## Defect formation energy as the selection criterion among zirconium vacancies

This search looked for a defect formation energy of 3.2 eV, within 0.2 eV, among 13 zirconium vacancies. The defect formation energy was computed candidate by candidate with PET-OMAD-S in UPET.

Values of outward shift of the neighbours for all candidates were available from earlier calculations and are tabulated below.

```
candidate  crystal structure                                              defect  mean outward shift of neighbours (Å)
ZrTaC2                  R-3m                        Zr vacancy, cell of 27 atoms                                 0.041
ZrTaSi2                 R-3m                        Zr vacancy, cell of 27 atoms                                -0.407
ZrW2             cubic Laves                        Zr vacancy, cell of 23 atoms                                 0.000
Zr2Hf2N3                 R3m          Zr vacancy (site 2 of 2), cell of 27 atoms                                 0.095
ZrAs2                   Pnma                        Zr vacancy, cell of 23 atoms                                -0.024
ZrHfN2                 P-6m2                        Zr vacancy, cell of 35 atoms                                 0.100
Zr3TiN4                Pm-3m                        Zr vacancy, cell of 31 atoms                                 0.038
Zr2Rh3Mo                R-3m                        Zr vacancy, cell of 23 atoms                                -0.037
ZrH                 P4_2/mmc                        Zr vacancy, cell of 31 atoms                                -0.103
Zr4TiC5                 C2/m          Zr vacancy (site 1 of 2), cell of 29 atoms                                 0.108
ZrHfTiN3                Imm2                        Zr vacancy, cell of 29 atoms                                 0.052
ZrAg                  P4/nmm                        Zr vacancy, cell of 31 atoms                                -0.048
Zr4C3N                 Pm-3m  Zr vacancy (next to 4 C and 2 N), cell of 31 atoms                                 0.104
```

Earlier data on zirconium vacancies linked a larger outward shift of the neighbours with a higher defect formation energy in most cases. This relation, limited to zirconium vacancies, directed the search.

The first candidate was the Zr vacancy in Zr4TiC5, with a calculated defect formation energy of 9.4 eV. The result lay above the target. The next candidate, the Zr vacancy in ZrH, had a smaller outward shift of the neighbours (-0.103 Å) and gave 2.4 eV. From the last two points, a straight line gave about -0.079 Å for the outward shift of the neighbours at the target. The Zr vacancy in ZrAg, with -0.048 Å, was nearest among those left and gave 2.9 eV. A straight line through the last two results put the target at an outward shift of the neighbours of about -0.015 Å. Of the remaining candidates, the Zr vacancy in ZrAs2 came nearest (-0.024 Å) and gave 4.1 eV. Since the value exceeded the target, the Zr vacancy in Zr2Rh3Mo was chosen for its smaller outward shift of the neighbours of -0.037 Å. Its result was 3.1 eV. The match was found here, after five runs.